### Search for a prescribed density among crystals of space group Cmme

PBEsol calculations in VASP 6.6.1, one candidate at a time, are used to find which of 10 crystals of space group Cmme reaches a density of 8.56 g/cm³ within 0.30 g/cm³. The mean atomic mass, already known, is listed for each candidate:

```
candidate  mean atomic mass (u)
FeMo                       75.9
AgW                       145.9
TlAuO                     139.1
Cd3AsP                     88.6
Hf4CN2                    107.7
Cd3SbP                     98.0
AgAuO                     106.9
NbAg                      100.4
NaLi3Se2                   33.6
NdBrO                      80.0
```

Earlier results for crystals of space group Cmme show that a higher mean atomic mass mostly goes with a higher density, which guides the choice.

We start with Hf4CN2, whose density comes out as 13.49 g/cm³.

Since the value lies above the target, we turn to FeMo, whose mean atomic mass is lower at 75.9 u. It gives 9.50 g/cm³.

The value is too high. NaLi3Se2, with a lower mean atomic mass (33.6 u), gives 1.96 g/cm³.

No untried candidate has a mean atomic mass between 33.6 u and 75.9 u, the interval implied by the results so far and by the rule guiding the search. The search therefore ends without a match. The closest result is 9.50 g/cm³, for FeMo.